Adjusting the thickness of a film with (100) faces to reach a required minimum direct gap of MgZnO2 (Ama2)

The aim is to find the thickness of a film with (100) faces that brings the minimum direct gap of MgZnO2 (Ama2) to 1.90 eV, with a tolerance of 0.01 eV. Runs were done with PBE in SIESTA. It should be kept in mind that calculations are possible at 4.9, 8.2, 11.5 and 14.8 Å and at no other settings.

Starting at 8.2 Å, the result is 1.95 eV. Because the value lies above the target and the direction is unknown after one run, a run at 14.8 Å followed. It gives 1.86 eV. Since the target falls between the values obtained at 8.2 Å and 14.8 Å, a run at 11.5 Å was made, giving 1.90 eV. This falls within the tolerance, so the search is complete after three runs.